Suppose we need a crystal with a density of 5.624 g/cm³, within 0.090 g/cm³, from a set of 12 crystals that contain oxygen. Calculations with PBEsol in VASP 6.6.1 are done for one candidate after another. The mean atomic mass of each candidate is already known and is listed below.

| candidate | mean atomic mass (u) |
|---|---|
| BaTiAl2O6 (R32) | 33.52 |
| ZnSnO3 (Pnma) | 46.42 |
| Ta3SbO10 (Pmm2) | 58.90 |
| KNaGa2O4 (C2/m) | 33.19 |
| Ba2TiNbO6 (Fm-3m) | 51.14 |
| CrInAsO6 (P312) | 37.53 |
| LaZnSbO (P4/nmm) | 85.51 |
| Mg2Zn4GaIn3O12 (Pm) | 41.65 |
| VInSi2O8 (I-4m2) | 29.16 |
| InNi2PO6 (R3) | 35.92 |
| ScPb2AsO6 (P4/mmm) | 63.03 |
| Zr2HfTiS2O6 (C2) | 47.41 |

In earlier results for crystals that contain oxygen, the mean atomic mass and the density mostly rise together, those with a higher mean atomic mass having a higher density. We follow this trend in choosing.

For BaTiAl2O6, the first candidate, the result is 5.172 g/cm³.

The value lies below the target, so the next candidate should have a higher mean atomic mass. We choose Mg2Zn4GaIn3O12 (41.65 u) and obtain 5.587 g/cm³.

That settles the search: this crystal is the one that was looked for.